For InAgO2 (R-3m), the band gap depends on the pressure. The aim is to find the setting that gives 0.44 eV within a tolerance of 0.01 eV, and LDA calculations in FLEUR are used for this. Prior to these calculations, each crystal structure was relaxed with PBEsol. The settings at which a calculation may be performed are restricted to 0, 5, 10 and 20 GPa.

At 5 GPa, the calculation yields 0.32 eV. As the result lies too low and one run gives no direction, a second calculation is carried out at 20 GPa. It yields 0.45 eV. The target of 0.44 eV is thus met within the tolerance, and the search is complete after two runs.